Goal: find the biaxial strain in the (001) plane that brings the mean nearest-neighbour distance of CaMnBiAs (I4/mmm) to 2.897 Å within 0.003 Å, using MACE-MPA-0 calculations in MACE 0.3.16. For this check, calculations are possible at 0, +1.5, +3 and +4.5 % only, and I cannot add intermediate settings.

The first run, at 0 %, gives 2.872 Å. The value so far is too low. Since stretching a crystal usually moves its atoms apart, I moved to +3 %, which gave 2.912 Å.

From the last two runs, a linear estimate points to about +1.9 %, so I chose +1.5 % as the nearest available setting. It gives 2.896 Å. That meets the target within tolerance. I ended the search after three runs.